Selection of a crystal with a chosen band gap from crystals that contain oxygen

The goal is a crystal with a band gap of 0.418 eV, within 0.100 eV, from among 12 crystals that contain oxygen. Each candidate is computed separately using PBE+D3(BJ) in GPAW. For each candidate, the formation energy is already available from previous calculations.

```
candidate        formation energy (eV/atom)
BNO2 (Pmm2)                           -0.69
ZrMoTeO8 (P3m1)                       -1.92
Ta2WMoO11 (R3m)                       -2.40
CdCuSnO3 (P4mm)                       -0.84
VSbO4 (P-6m2)                         -1.14
Bi2TeSeO (R3m)                        -0.49
CdSnO2 (Pmm2)                         -1.02
MoSnTeO8 (P3m1)                       -1.37
AgAsO2 (P4mm)                         -0.39
TeO2 (Pbca)                           -1.10
SnPbO2 (P4mm)                         -1.25
MgH2O2 (P-3m1)                        -1.78
```

Among crystals that contain oxygen, a higher formation energy has mostly gone with a smaller band gap in earlier results. The choice of candidates follows this. For the first candidate, Ta2WMoO11, the calculated band gap is 2.712 eV. A value above the target calls for a higher formation energy. The choice is MoSnTeO8, whose formation energy is -1.37 eV/atom, and its result is 1.536 eV. Joining the last two results by a straight line gives a formation energy of about -0.39 eV/atom for the target. AgAsO2, whose formation energy is -0.39 eV/atom, is the nearest remaining choice and gives 0.000 eV. By a linear estimate from the last two results, the target corresponds to a formation energy near -0.66 eV/atom. BNO2, with -0.69 eV/atom, is the closest remaining candidate and gives 0.409 eV. This crystal fulfils the condition. The search ends after four runs.